**Locating the biaxial strain in the (010) plane at which Ni5Pd3Si8 (Pm) attains a target volume per atom**

Calculations with PBE, performed in VASP, are used to determine the biaxial strain in the (010) plane at which the volume per atom of Ni5Pd3Si8 (Pm) equals 13.05 Å³ to within 0.02 Å³. Calculations are available only at the following settings: -3, -1.5, 0, +1.5 and +3 %.

Starting at 0 %, one obtains 13.34 Å³. The result up to this point is too high. Given that stretching a crystal usually gives it more volume, the setting -1.5 % is examined next. It gives 13.20 Å³. A straight line through the last two results reaches the target at about -3.1 %. The nearest available setting, -3 %, gives 13.06 Å³. This agrees with the target of 13.05 Å³ within the tolerance, and the search ends after three runs.